### On the biaxial strain in the (0001) plane required for a given mean nearest-neighbour distance in Sc2CS (P3m1)

At which biaxial strain in the (0001) plane does the mean nearest-neighbour distance of Sc2CS (P3m1) reach 2.2115 Å, within 0.0005 Å? This was determined by PET-OMat-S calculations in UPET. The setting may take the values -2.25, -1.5, -0.75 and 0 % and no others.

A first calculation at 0 % gives a value of 2.2145 Å.

The result up to this point is too high. Given that stretching a crystal usually moves its atoms apart, the setting −0.75 % is taken next, and it gives 2.2115 Å.

This value meets the target within the tolerance, and the search is therefore complete.